# Share of Se replaced by Te as a means to set the mean nearest-neighbour distance of In4Se3S (Pm)

At which share of Se replaced by Te does the mean nearest-neighbour distance of In4Se3S (Pm) reach 2.61 Å, within 0.01 Å? We answer this with MACE-MPA-0+D3(BJ) calculations in MACE. Calculations are available only at 0, 33.3, 66.7 and 100 %.

A first calculation at 33.3 % yields 2.64 Å. The result lies above the target. To find the direction, we calculate at 66.7 % and obtain 2.66 Å. The step went the wrong way, so 0 %, on the other side, follows. It gives 2.61 Å. This is within tolerance, and the search ends.

The following table collects all runs above, in order of execution.

| share replaced (%) | mean nearest-neighbour distance (Å) |
|---|---|
| 33.3 | 2.64 |
| 66.7 | 2.66 |
| 0 | 2.61 |